The question here is which biaxial strain in the (0001) plane brings the maximum zone-centre phonon frequency without LO shift of HfSe2 (CdI2 type) to 209 cm⁻¹, within 1 cm⁻¹. We answer it with LDA calculations in SIESTA 5.4.2. Results can be obtained for 0, +1, +2 and +3 % and nothing in between.

We start at 0 % and get 220 cm⁻¹. The opening run sat at one end of the range of settings, and its value was too high. With only one direction left to explore, we move to +2 %, which produces 209 cm⁻¹. That is within the tolerance, so the search ends here after two runs.